# Matching a required volume per atom within crystals of three elements

To find a volume per atom of 11.6 Å³ within 0.6 Å³ among 13 crystals of three elements, the candidates are calculated one by one with PBEsol in VASP 6.6.1.

For all candidates, the mean atomic mass is already available, as listed below.

```
candidate         structure  mean atomic mass (u)
BaGa2As2             P2_1/c                 85.32
CrPbO4                 Cmmm                 53.87
In2SbP                 R-3m                 95.59
Mg7ZnO8                P2/m                 22.72
LiVF3                   R3c                 22.98
Hf2SN2                 Immm                 83.41
ZrIrSb         half-Heusler                135.07
CsCu2Cl3               Cmcm                 61.06
TlAuAs2              P4/mmm                137.80
MgTa2O6             P-42_1m                 53.58
KCuI3              P6_3/mmc                 96.67
NbSiBi               P4/nmm                109.99
InPbO3     cubic perovskite                 74.00
```

Among crystals of three elements, a higher mean atomic mass mostly goes with a larger volume per atom, according to earlier results. The search makes use of this.

1. The first candidate is BaGa2As2, with a volume per atom of 25.3 Å³.
2. The result lies above the target. The search therefore moves to Mg7ZnO8, whose mean atomic mass is lower at 22.72 u, and obtains 9.4 Å³.
3. A linear estimate from the last two results puts the target near a mean atomic mass of 31.38 u. The nearest remaining candidate is LiVF3 (22.98 u), which yields 10.7 Å³.
4. Because the result is too low, MgTa2O6 is calculated next. Its mean atomic mass of 53.58 u is higher, and it yields 11.5 Å³.

This crystal matches the target 11.6 Å³, so the search stops here after four runs.